Target: a maximum zone-centre phonon frequency without LO shift of 350.63 cm⁻¹, within 0.50 cm⁻¹, for BaPtSi3 (I4mm). Setting varied: biaxial strain in the (001) plane. Method: r2SCAN in the unnamed code. The accessible settings are limited to -4.5, -3, -1.5 and 0 %.

The search starts at 0 %, which gives 349.46 cm⁻¹. Since the first run sat at the edge of the available settings and fell short of the target, the search can move in one direction only. -3 % comes next and yields 353.39 cm⁻¹. Drawing a straight line through the last two points puts the target near -0.9 %. At -1.5 %, the nearest available setting, the value is 350.82 cm⁻¹. The value falls within the tolerance, and no further runs are needed.